Which pressure puts the density of Lu6CdAu (Pm-3) at 11.6 g/cm³, allowing 0.1 g/cm³ either way? Runs with PBE in VASP provide the answer. The calculations could be run only at 0, 2, 4 and 6 GPa.

The first run, at 0 GPa, gives 10.9 g/cm³.

The result is too low. Basic physics says that pressure raises the density. This makes 4 GPa the sensible next setting. It returns 11.6 g/cm³.

That is within the tolerance, so the search ends here.